## Biaxial strain in the (010) plane required for a target volume per atom in InAuO3 (C2/c)

The question considered is which biaxial strain in the (010) plane brings the volume per atom of InAuO3 (C2/c) to 14.03 Å³, with a tolerance of 0.03 Å³. It is answered by PBE calculations in VASP 6.6.1. Results exist for the settings -3, -2, -1 and 0 % only. Intermediate settings were not computed.

Starting at −2 %, the value obtained is 13.83 Å³. As stretching a crystal usually gives it more volume, and the value obtained so far was too low, the search continued with 0 %. The result was 14.28 Å³. From the last two points, a linear estimate puts the target at roughly −1.1 %. The nearest setting is −1 %, where the result is 14.05 Å³. The result is close enough to 14.03 Å³, so no further runs are needed. The search took three runs.